We searched for the biaxial strain in the (100) plane that brought the volume per atom of CaTiSiO5 (C2/c) to 12.19 Å³, within 0.04 Å³, using SevenNet-0 calculations in SevenNet 0.13.0. Calculations were possible only at 0, +1.5, +3 and +4.5 %, so the search was restricted to these settings.

At 0 %, the first calculation gave 11.89 Å³. So far the value had been too low. It is established that stretching a crystal usually gives it more volume, so +3 % was chosen for the next run, and it gave 12.44 Å³. From the last two runs, a linear estimate placed the target near +1.6 %. We used the closest available setting, +1.5 %, and obtained 12.17 Å³. This met the requirement, and no further runs were made.